The target for CsLiCoF4 (P4/mmm) is a mean nearest-neighbour distance of 2.1658 Å, within 0.0030 Å. The setting to find is the pressure, and PET-OMat-S+D3(BJ) calculations in UPET 0.3.1 are used for it. Keep in mind that runs are restricted to 0, 1.5, 3 and 4.5 GPa.

At 0 GPa, the result is 2.1833 Å. The value so far is too high. Since pressure usually brings the atoms closer together, the next setting to try is 3 GPa. It gives 2.1476 Å. The linear estimate from the last two runs is about 1.5 GPa. The closest available setting is 1.5 GPa, and it gives 2.1651 Å. That matches 2.1658 Å within the tolerance, so no more runs are needed.